The question is which biaxial strain in its plane brings the band gap of Bi3SbTe4Se2 (single layer) to 1.868 eV, within 0.009 eV. Runs with PBE0@PBE in GPAW are used to find it. The structures were not relaxed at the level used here. They were relaxed beforehand with PBEsol. The calculations are available only at the following settings: -0.75, 0, +0.75 and +1.5 %.

The initial setting is 0 %. It gives 2.021 eV. This value is too high. A single run does not show which way to go, so a second run is made at +0.75 %. It gives 1.942 eV. Drawing a straight line through the last two points places the target near +1.45 %. At +1.5 %, the nearest setting, the result is 1.873 eV. With this result, the target of 1.868 eV is met within the tolerance. The search is complete.